### Screening of films with (110) faces by surface energy

Task: among 13 films with (110) faces, find one with a surface energy of 0.442 J/m² ± 0.100 J/m². Candidates are calculated one by one with PBEsol in VASP.

For reference, the mean nearest-neighbour distance of each candidate, known from previous calculations, is tabulated here.

\begin{tabular}{lrrr}
\hline
candidate & crystal structure & film & mean nearest-neighbour distance (Å) \\
\hline
LuNiP(110) & half-Heusler & 6.1 Å & 2.413 \\
TaRe2(110) & I4/mmm & 4.5 Å & 2.532 \\
Al5Ni4Pt(110) & P4/mmm & 6.1 Å & 2.458 \\
Cd2As2O7(110) & C2/m & 16.4 Å & 1.802 \\
Cd3TeSe2(110) & Cmc2\_1 & 13.0 Å & 2.629 \\
YCdPt(110) & I4mm & 5.2 Å & 2.770 \\
SnO2(110) & I4\_1/amd & 5.7 Å & 1.976 \\
AlCu(110) & P4/mmm & 11.8 Å & 2.562 \\
BPC2(110) & P222\_1 & 8.6 Å & 1.628 \\
CsTlICl(110) & P4mm & 6.8 Å & 3.071 \\
Fe3Co(110) & P4/mmm & 7.9 Å & 2.387 \\
LiInSn(110) & half-Heusler & 4.7 Å & 2.881 \\
FeCo(110) & CsCl type & 11.9 Å & 2.390 \\
\hline
\end{tabular}

Among films with (110) faces, earlier results indicate that a larger mean nearest-neighbour distance mostly goes with a lower surface energy. The choice of candidates was guided by this.

The search begins with FeCo(110), which gives 2.620 J/m².

To bring the value down, CsTlICl(110) is calculated (mean nearest-neighbour distance 3.071 Å, larger): 0.078 J/m².

A straight line through the last two results puts the target at a mean nearest-neighbour distance of about 2.973 Å. Of those left, LiInSn(110) comes nearest (2.881 Å) and gives 0.493 J/m².

This matches the target within the tolerance, and the search ends with this crystal.